Search for a specified density in crystals that contain sulfur

Which of 9 crystals that contain sulfur has a density of 6.572 g/cm³, within 0.100 g/cm³? We answer this by calculating the density of one candidate after another with PET-OMAD-S in UPET.

For each candidate, the mean atomic mass is available in advance, as listed below.

```
candidate      structure  mean atomic mass (u)
PdS               P4_2/m                    69
Mg4TeSe2S             Cm                    52
CdPbS2                Cm                    96
GaAg2BSe2S2           C2                    65
In3CuTe2S3         P-62m                    84
Ti2GaSeS2             C2                    51
Mg4Cd4TeSe3S4       Imm2                    65
Ag3SBr               R32                    87
Li3V3SeS5             Cm                    34
```

The choice of candidates follows a trend from earlier results for crystals that contain sulfur: a higher mean atomic mass mostly comes with a higher density.

We start with CdPbS2, which gives 7.058 g/cm³. Being above the target, the result calls for a lower mean atomic mass. The next candidate, Ag3SBr at 87 u, gives 6.629 g/cm³. This crystal meets the target, and no further candidates are examined.